Identification of a crystal with the required work function among films that contain silicon

The work function is calculated with LDA in VASP for one candidate at a time, until one of 12 films that contain silicon gives 5.06 eV within 0.04 eV. Values of mean nearest-neighbour distance already calculated for the candidates are collected in the following table.

| candidate | crystal structure | film | mean nearest-neighbour distance (Å) |
|---|---|---|---|
| WSiGe(110) | I4mm | 11.6 Å | 2.54 |
| PdSi(001) | Pnma | 12.1 Å | 2.41 |
| NiPdSiGe(010) | Pmc2_1 | 5.9 Å | 2.33 |
| ZrTiSi4(010) | Amm2 | 5.4 Å | 2.50 |
| PtSi(010) | Pnma | 7.2 Å | 2.36 |
| TiSi(010) | Cmmm | 6.1 Å | 2.60 |
| HfTiSi2(010) | P2_1/m | 7.3 Å | 2.47 |
| ZrPtSi2(100) | Pmn2_1 | 6.1 Å | 2.53 |
| W2MoSi6(001) | C222 | 6.6 Å | 2.51 |
| Si2Sn(110) | I4_1/amd | 8.7 Å | 2.48 |
| MoSiGe(110) | I4mm | 6.8 Å | 2.55 |
| NiPtSi2(010) | Pmc2_1 | 11.5 Å | 2.30 |

In choosing among the candidates, use is made of the observation that, for films that contain silicon, a larger mean nearest-neighbour distance mostly goes with a smaller work function.

1. The first candidate is MoSiGe(110), with a work function of 4.47 eV.
2. Too low. A smaller mean nearest-neighbour distance is chosen next, that of PtSi(010) (2.36 Å), which yields 5.12 eV.
3. From a straight line through the two latest results, a mean nearest-neighbour distance of about 2.38 Å is expected. Of the remaining crystals, PdSi(001) (2.41 Å) is nearest, giving 4.78 eV.

The search was ended without a match. From the results obtained and the rule applied in the search, the wanted crystal is expected to have a mean nearest-neighbour distance between 2.36 Å and 2.41 Å, but none of the untried candidates falls in this range. The closest value was found for PtSi(010), at 5.12 eV.